# Finding the pressure at which Sr2ZrTiO6 (I4/m) reaches a target lattice parameter c

We want the pressure at which Sr2ZrTiO6 (I4/m) has a lattice parameter c of 8.082 Å. A tolerance of 0.005 Å is allowed. The runs use PBE in GPAW 26.7.0. Only 0, 2, 4, 6 and 8 GPa can be used as settings.

The first run is at 0 GPa. It gives 8.152 Å. We try 4 GPa next, because the value is too high and pressure usually shortens the lattice parameters. The run gives 8.103 Å. A straight line through the last two runs reaches the target at about 5.7 GPa. The nearest available setting is 6 GPa. It gives 8.080 Å. This is within the tolerance. The search ends after three runs.